Screening crystals that contain magnesium for a crystal with a given band gap

Which of 12 crystals that contain magnesium has a band gap of 0.975 eV, within 0.060 eV? We answer this by calculating candidates one by one with PBEsol in SIESTA 5.4.2.

We begin from the mean nearest-neighbour distance of each candidate, known from earlier calculations and shown in the table below.

| candidate | structure | mean nearest-neighbour distance (Å) |
|---|---|---|
| Mg2ZnCdO4 | Pm | 1.9962 |
| MgPd | CsCl type | 2.7276 |
| MgZrTlAg | F-43m | 2.9817 |
| MgZn3O4 | Pm | 1.9706 |
| MgZn2Cd3O6 | P31m | 2.0183 |
| MgAuP | P4/nmm | 2.6165 |
| SrMg2FeH8 | P-3m1 | 1.7711 |
| Sr4MgCdSi4O14 | P-4 | 1.8144 |
| MgZn3O4 | Cmc2_1 | 1.9747 |
| Mg4SnSe3S2 | R-3m | 2.7170 |
| MgGaN | P4/nmm | 1.9758 |
| Mg2ZnCd2Te5 | R3m | 2.7406 |

For crystals that contain magnesium, a larger mean nearest-neighbour distance mostly goes with a smaller band gap, as earlier results show. We use this to choose among the candidates.

Starting with Sr4MgCdSi4O14, we obtain 3.948 eV. The value lies above the target, so the next candidate should have a larger mean nearest-neighbour distance. We choose MgZrTlAg (2.9817 Å) and obtain 0.000 eV. A straight line through the last two results puts the target at a mean nearest-neighbour distance of about 2.6934 Å. Of the remaining candidates, Mg4SnSe3S2 comes nearest with 2.7170 Å, and it gives 1.001 eV. It matches the target of 0.975 eV, and the search stops with this crystal.